This search looks for the biaxial strain in the (0001) plane that gives Ga4TeSeS2 (P3m1) a volume per atom of 25.41 Å³, within 0.02 Å³. All runs use rVV10 in the unnamed plane-wave code. The available settings are 0, +0.5, +1 and +1.5 %. No others can be run.

At +1 %, the first calculation gives 25.73 Å³.

Stretching a crystal usually gives it more volume. The value so far is too high. So +0.5 % is tried next. It gives 25.57 Å³.

The last two points on a straight line give about 0.00 % for the target. The run goes to 0 %, the nearest option, and gives 25.41 Å³.

The value is within the tolerance. The target was 25.41 Å³. Runs made: three runs.